We want to find the biaxial strain in the (0001) plane at which ZnCdO2 (P3m1) has a mean nearest-neighbour distance of 2.023 Å, to within 0.001 Å. The calculations are done with PET-MAD-S 1.6 in UPET 0.3.1. Each run must use one of the settings 0, +1.5, +3 and +4.5 %. Other settings are not available.

At 0 %, the first calculation gives 2.016 Å. Known from physics: stretching a crystal usually moves its atoms apart. With the current value too low, the search moves to +1.5 % and obtains 2.023 Å. With this, the target of 2.023 Å is met within the tolerance, and the search stops.